Share of C replaced by N required for a chosen lattice parameter c in Al3InC3 (P-6m2)

The aim is to find the share of C replaced by N at which Al3InC3 (P-6m2) has a lattice parameter c of 9.3745 Å to within 0.0004 Å, using LDA in VASP 6.6.1. Only 0, 4.76, 8.33 and 16.67 % can be used as settings for the runs.

We started at 16.67 %, which gives 9.3020 Å. Starting from an extreme setting gave a value below the target. That leaves only the settings on one side, and 4.76 % comes next, at 9.3748 Å. That meets the tolerance, and the search finishes after two runs. Between the runs, an exact 9.3745 Å corresponds to roughly 4.81 %.